### Effect of share of Se replaced by Te on the mean nearest-neighbour distance of NbWSe4 (single layer)

At which share of Se replaced by Te does the mean nearest-neighbour distance of NbWSe4 (single layer) reach 2.6175 Å, within 0.0070 Å? Calculations with MACE-MPA-0 in MACE 0.3.16 answer this question. Runs are restricted to 0, 37.5, 50, 75 and 100 %, and no intermediate settings can be computed.

The search begins at 0 %, which gives 2.5654 Å.

A value that is too low, from a first run at an extreme setting, leaves settings on one side only. Next in line was 37.5 %, which gave 2.6160 Å.

That is close enough to 2.6175 Å, so the search stops after two runs.